Minimum direct gap of GaP (wurtzite) as a function of biaxial strain in the (0001) plane

The aim is to find the biaxial strain in the (0001) plane for which GaP (wurtzite) has a minimum direct gap of 1.16 eV, to within 0.04 eV. Calculations with PBE+D2, carried out in ABINIT 10.8.3, serve this purpose. Results can be obtained at 0, +1, +2 and +3 %, and at no other settings.

The first run, at 0 %, gives 1.41 eV.

Because the initial run employed an extreme setting and its result exceeded the target, the search can continue in one direction only. The setting +2 % is taken next and yields 1.06 eV.

According to a linear estimate from the last two runs, the target lies at about +1.4 %. The calculation is carried out at +1 %, the nearest available setting, and produces 1.24 eV.

The target of 1.16 eV is bracketed by the results for +1 % and +2 %, which are neighbours among the available settings, and neither is within the tolerance. The setting +1 % comes nearest, with 1.24 eV, and a straight-line interpolation suggests that the target corresponds to about +1.4 %.